Using PBEsol+DMFT in w2dynamics 1.1.5 on the bands of Quantum ESPRESSO 7.5, we calculate the maximum lasting d-shell moment of 11 crystals that contain titanium one by one until one comes within 0.02 μB of 0.23 μB. The crystal structures had been relaxed with r2SCAN before these calculations. The DMFT results are for the paramagnetic state at 600 K.

For each candidate, the maximum instantaneous d-shell moment is already known from earlier calculations:

| candidate | structure | max. instantaneous moment of a d shell (μB) |
|---|---|---|
| Ti3AlN | Pm-3m | 1.61 |
| TiTa | CsCl type | 1.64 |
| TiCoN2 | P3m1 | 1.70 |
| Ti2N | CdI2 type | 1.54 |
| Ti2AlW | P4/mmm | 1.61 |
| TiVC | P4/nmm | 1.91 |
| Ti2AlW | P4_2/mmc | 1.65 |
| TiTaAlC | P6_3mc | 1.55 |
| TiTa2N3 | Amm2 | 1.43 |
| TiCo2 | cubic Laves | 1.63 |
| Ti2Co3Pt2Ir | C2/m | 1.59 |

For crystals that contain titanium, earlier results suggest that the maximum instantaneous d-shell moment and the maximum lasting d-shell moment tend to rise together: a larger maximum instantaneous d-shell moment mostly means a larger maximum lasting d-shell moment. That guides which candidate to try.

Our first calculation is for Ti2AlW (P4/mmm). The result is 0.11 μB.

To bring the value up, we choose a crystal with a larger maximum instantaneous d-shell moment, namely TiCoN2 (1.70 μB). The result is 0.65 μB.

A linear estimate based on the last two results lands at a maximum instantaneous d-shell moment of about 1.63 μB. The nearest remaining candidate, TiCo2 (1.63 μB), gives 0.24 μB.

So this crystal matches within the tolerance, and the search stops here.